Locating the pressure at which KLaHf2O6 (Amm2) attains a given density

The aim was to find the pressure for which KLaHf2O6 (Amm2) has a density of 8.052 g/cm³, to a tolerance of 0.020 g/cm³. Calculations were carried out with PBEsol in VASP. Runs are available at 0, 2, 4 and 8 GPa and at no other settings.

The first run was performed at 0 GPa and gave 7.686 g/cm³. The current result was too low, and given that pressure raises the density, the appropriate next setting was 4 GPa. This run returned 7.871 g/cm³. From a linear estimate through the last two runs, the target should be reached at roughly 7.9 GPa. At 8 GPa, the closest accessible setting, the value was 8.039 g/cm³. The result is within the tolerance, and no further runs were needed. In total the search took three runs.